For SiSn3O8 (R-3), we look for the strain along [11-20] under uniaxial stress giving a band gap of 0.662 eV, accepting results within 0.008 eV. The calculations use vdW-DF-cx in SIESTA. No intermediate settings are available, as runs are limited to 0, +1, +2 and +3 %.

We start at 0 %, which gives 0.766 eV.

The first run used a setting at the end of the available range, and its result was too high. Only settings on one side therefore remain, and the next to try is +2 %, which gives 0.664 eV.

With this value inside the tolerance, the workflow finishes.